### On the choice of biaxial strain in the (001) plane for a specified minimum direct gap in GeSnO4 (Cmmm)

We determine the biaxial strain in the (001) plane for which the minimum direct gap of GeSnO4 (Cmmm) comes to 2.241 eV, within 0.020 eV, by a sequence of calculations with GLLB-SC in GPAW. The crystal structures had previously been relaxed with PBE. At settings other than -2, -1, 0, +1 and +2 %, no runs could be done.

At 0 %, the first calculation yields 2.420 eV. The result exceeds the target, and one run alone does not show which way the setting should change. A second run at +1 % gives 2.317 eV. A straight line fitted through the two latest points meets the target near +1.7 %. The closest setting available, +2 %, yields 2.235 eV. This lies within the tolerance, and the search ends after three runs.